Biaxial strain in the (0001) plane as a means to set the density of Zr3Ti2Pb5O15 (R3m)

This section finds the biaxial strain in the (0001) plane at which Zr3Ti2Pb5O15 (R3m) has a density of 7.85 g/cm³, within 0.02 g/cm³. The runs use PBE in VASP 6.6.1. Values can be obtained at -2.4, -1.2, 0, +1.2 and +2.4 %, but not in between.

Starting at 0 %, the value is 7.72 g/cm³. The next run uses -2.4 % and gives 7.96 g/cm³. This choice follows from the last result, which was too low, and from the fact that stretching a crystal usually lowers its density. A straight line through the last two points crosses the target at about -1.3 %. The run at -1.2 %, the nearest setting, gives 7.84 g/cm³. This is within the tolerance. The search ends here.

For reference, the runs are listed below in the order in which they were made.

\begin{tabular}{lr}
\hline
strain (\%) & density (g/cm³) \\
\hline
0 & 7.72 \\
-2.4 & 7.96 \\
-1.2 & 7.84 \\
\hline
\end{tabular}